The strain normal to the plane of Si5SnC2 (Cm) should come to 0.9 %, within 0.2 %. The biaxial strain in the (001) plane that achieves this is sought with PBE in CP2K. The available settings are -3, -1.5, +1.5 and +3 %, and nothing in between can be run.

The first run, at -3 %, gives 2.1 %. So far the result is too high, and a crystal that is stretched in a plane usually gets thinner across it. That points to +1.5 %, which gives -1.0 %. Drawing a straight line through the last two results puts the target at about -1.3 %. The run at -1.5 %, the nearest setting, gives 1.0 %. Here the search ends, since the result is within the tolerance.